### Finding the biaxial strain in the (0001) plane that gives ZnS (wurtzite) a target longitudinal speed of sound

For ZnS (wurtzite), the longitudinal speed of sound should come to 5.36 km/s, within 0.01 km/s. Calculations with PBEsol in Quantum ESPRESSO 7.5 determine the biaxial strain in the (0001) plane needed. Calculations are available only at the following settings: 0, +1, +2 and +3 %.

At 0 %, the result is 5.43 km/s. Starting at an extreme setting gave a value above the target. The remaining candidates therefore all lie on one side, and +2 % is tried next. The result is 5.29 km/s.

Drawing a straight line through the last two results puts the target near +1.0 %. At the nearest setting, +1 %, the result is 5.36 km/s. Here the result meets the tolerance, and the search ends.